To identify which of 11 crystals that contain aluminium reaches an effective electron mass of 0.610 mₑ, within 0.010 mₑ, the candidates are calculated in turn with GLLB-SC in GPAW 26.7.0. The crystal structures had been relaxed beforehand with PBEsol. For each candidate, the minimum direct gap from earlier calculations is shown in the table.

| candidate | structure | minimum direct gap (eV) |
|---|---|---|
| CaZrAl2O6 | R32 | 6.5 |
| AlPO4 | P3_121 | 9.9 |
| AlGaIn2N4 | Cm | 1.4 |
| AlGaAsP | P3m1 | 2.1 |
| Al2SbAs | Pmn2_1 | 1.6 |
| Al2O3 | R3m | 7.3 |
| AlPO4 | I-4 | 10.3 |
| Al2InBN4 | P-42m | 3.4 |
| Al2O3 | R-3c | 9.6 |
| SrAlGeH | P3m1 | 2.1 |
| NaAlTe2 | I4/mcm | 2.7 |

Earlier results for crystals that contain aluminium show that a larger minimum direct gap mostly goes with a larger effective electron mass. This is used to guide the choice.

Al2O3 (R-3c) is calculated first and yields 0.425 mₑ. As the value is too low, AlPO4 (I-4) is calculated next, its minimum direct gap being larger at 10.3 eV. The result is 0.606 mₑ. This crystal is therefore the one sought, and the search is ended.